Sought: which of 13 crystals that contain sulfur has a volume per atom of 22.6 Å³, within 0.4 Å³. The volume per atom is calculated with PBEsol in VASP 6.6.1, one candidate at a time.

Known in advance for all candidates is the mean atomic mass, given in the following table.

| candidate | mean atomic mass (u) |
|---|---|
| Al2Se2S (Cm) | 49 |
| AlGaAg2S4 (I-4) | 55 |
| Li2WGeS6 (R3) | 46 |
| CaSnSO2 (P4/mmm) | 45 |
| Zn5Se4S (R3m) | 67 |
| SrZn4S5 (R-3m) | 51 |
| PtSnS4 (P-4m2) | 74 |
| CdPb3Te2S2 (R-3m) | 132 |
| ZnHgS2 (P-6m2) | 83 |
| Sn4Te2Se3S3 (Pm) | 89 |
| PbSnS2 (P4/nmm) | 98 |
| Na6S5O (P3) | 26 |
| K8Se3S (Pm-3m) | 48 |

Earlier results for crystals that contain sulfur show that those with a higher mean atomic mass mostly have a larger volume per atom. This was used to guide the choice. SrZn4S5 is calculated first. Its volume per atom comes out as 17.7 Å³. Too low. Next comes ZnHgS2, whose mean atomic mass is higher (83 u). Result: 22.4 Å³. The crystal sought has been found.